### Selecting from films with (100) faces by work function

Which of 13 films with (100) faces has a work function of 4.824 eV, within 0.080 eV? We calculate the work function for one candidate at a time, with PBE in GPAW.

Here is the mean nearest-neighbour distance of each candidate, as known from earlier calculations.

```
candidate	crystal structure	film	mean nearest-neighbour distance (Å)
VO2(100)	–	9 Å, O at the surface	1.85
Y2AlGe2Sn(100)	–	10 Å, Y at the surface	2.86
Ta3B2(100)	P4/mbm	12.4 Å	2.19
Ta6Al2Ga7(100)	–	10 Å, Al at the surface	2.72
VReSi4(100)	C2/m	3.9 Å	2.52
Si2Ge3Pb(100)	I-4m2	8.2 Å	2.54
LiAl3(100)	–	10 Å, Al at the surface	2.81
YSi(100)	Cmcm	6.4 Å	2.69
Al5Ni(100)	C2/m	6.7 Å	2.67
YGa2Pt2(100)	I4/mmm	4.1 Å	2.53
LaIr2As2(100)	P4/nmm	6.5 Å	2.60
PdPtF8(100)	C2	10.1 Å	1.92
Sn(100)	Imma	14.4 Å	3.03
```

Earlier data on films with (100) faces show a trend. Those with a larger mean nearest-neighbour distance mostly have a smaller work function. We let this trend guide the search.

YSi(100) goes first. It gives 3.724 eV. The result lies below the target. The next candidate needs a smaller mean nearest-neighbour distance. We take YGa2Pt2(100) (2.53 Å) and get 4.088 eV. We draw a straight line through the last two points. It predicts the target near a mean nearest-neighbour distance of 2.21 Å. The closest remaining candidate is Ta3B2(100) (2.19 Å). Its result is 4.124 eV. The value falls short. We choose PdPtF8(100), whose mean nearest-neighbour distance of 1.92 Å is smaller. The calculation yields 8.524 eV. Compare the remaining candidates with the range from 1.92 Å to 2.19 Å. The results so far and the search rule put the wanted mean nearest-neighbour distance inside this range. No untried candidate lies inside it. The search therefore ends without a result. Of the crystals computed, Ta3B2(100) gives the closest value, 4.124 eV.